At which biaxial strain in the (111) plane does the density of ReO3 (ReO3 type) reach 7.291 g/cm³, within 0.010 g/cm³? To answer this I ran calculations with SevenNet-0 in SevenNet. As it stands, we can compute results at -3, -2, -1 and 0 % and at no other settings.

The calculation at 0 %, the first of the series, gave 7.128 g/cm³. It is known that stretching a crystal usually lowers its density. As the value was too low, the next run used -1 %, and the result was 7.192 g/cm³.

On a straight line through the two latest runs, the target falls at about -2.5 %. The run at -3 %, the closest available, gave 7.330 g/cm³. A linear estimate from the last two runs places the target at about -2.4 %. I ran the nearest available setting, -2 %, and obtained 7.259 g/cm³. The target of 7.291 g/cm³ falls between the results for the neighbouring settings -3 % and -2 %. Since neither result is within the tolerance, no setting qualifies. The best available is -2 %, with 7.259 g/cm³, and a linear estimate between the two results gives about -2.5 %.